## Locating a required minimum direct gap among films with (010) faces

Exercise: which of 11 films with (010) faces has a minimum direct gap of 0.8 eV, within 0.1 eV? The minimum direct gap is calculated with PBE in GPAW, one candidate at a time. Start from mean nearest-neighbour distance, known for each candidate from earlier calculations.

| candidate | crystal structure | film | mean nearest-neighbour distance (Å) |
|---|---|---|---|
| AlAgSeS(010) | Cc | 4.2 Å | 2.35 |
| MgSn2O3(010) | P2_1/m | 4.0 Å | 2.08 |
| Al4As3F3(010) | Cm | 4.0 Å | 2.04 |
| GaCuTeSe(010) | Cc | 8.3 Å | 2.45 |
| CaMgF4(010) | Cmmm | 10.7 Å | 2.07 |
| GeSnTeS(010) | Cm | 4.2 Å | 2.61 |
| GeSe2(010) | Fdd2 | 16.1 Å | 2.40 |
| ZrTiS4(010) | P2_1/m | 5.6 Å | 2.35 |
| BaGa2As2(010) | P2_1/c | 10.1 Å | 2.62 |
| AlIn4As5(010) | Cm | 8.6 Å | 2.58 |
| GaInAs2(010) | Cm | 6.3 Å | 2.54 |

Guide: in earlier results for films with (010) faces, the minimum direct gap is mostly smaller where the mean nearest-neighbour distance is larger. First, AlIn4As5(010). Its minimum direct gap comes out as 1.0 eV. This is too high, so a crystal with a larger mean nearest-neighbour distance comes next: GeSnTeS(010), with a mean nearest-neighbour distance of 2.61 Å. It gives 1.3 eV. GeSnTeS(010) goes the wrong way, contrary to the rule of thumb. So mean nearest-neighbour distance is not the whole story. We go on. Since the value is too high, BaGa2As2(010) follows, its mean nearest-neighbour distance being larger at 2.62 Å. It yields 0.8 eV. Its value matches 0.8 eV within the tolerance, so this is the crystal looked for.